The question is at which biaxial strain in the (001) plane the band gap of SnSiO4 (Cmmm) reaches 1.903 eV, within 0.020 eV. It is answered by calculations with PBE in VASP 6.6.1. At settings other than -1.5, -0.75, 0, +0.75 and +1.5 %, no runs could be done.

The calculation at +0.75 % serves as a starting point and gives 1.676 eV. As the value is too low and its dependence on the setting is not yet known, a second calculation is performed at -0.75 %. It yields 1.903 eV. This lies within the tolerance, and the search ends after two runs.